The aim here is a volume per atom of 32.242 Å³ for Hg2ICl (I4mm), accurate to 0.040 Å³, and the setting to vary is the strain along [110] under uniaxial stress. All runs use rev-vdW-DF2 in VASP 6.6.1. We should keep in mind that runs can only be made at the following settings: 0, +1, +2 and +3 %.

At 0 %, the starting point, the result is 31.964 Å³. The value so far is too low. Since stretching a crystal usually gives it more volume, the next setting should lie on the side this indicates, and so we take +1 %, which gives 32.245 Å³. This is within the tolerance, and the search is complete after two runs.